## Selecting from crystals of space group P4mm by their net spin moment per atom

Among 13 crystals of space group P4mm, which one reaches a net spin moment per atom of 1.2 μB within 0.1 μB? The net spin moment per atom is calculated for a single candidate at a time, using PBE in FLEUR.

From earlier calculations, the density of states near the Fermi level of each candidate is already known, and the table below lists these values.

```
candidate,DOS within 0.2 eV of the Fermi level (states/eV per atom)
MnNi3Pt3Ru,1.3
Fe2Co3Ni3,0.8
HfNbCr2N2,0.4
Fe3Co3Ni4,0.8
AlCdCoRu,1.0
MnFeCo3Pd3,0.9
MnFeNi3Pt3,0.7
Al3CoPtRu,0.3
TiFeCoPt,0.9
TiGaCoNi,0.7
Al2CoNi2Pt,0.8
AlCoRuSn,0.3
FeCo3Ni3Pd,1.2
```

Among crystals of space group P4mm, a higher density of states near the Fermi level has mostly gone together with a larger net spin moment per atom in earlier results. This helps us decide which candidate to try.

We start with Fe2Co3Ni3, which gives 1.5 μB. To bring the result down, we choose MnFeNi3Pt3, whose density of states near the Fermi level is lower at 0.7 states/eV per atom. The calculation gives 1.2 μB. So this is the crystal in question, and no further candidates need to be checked.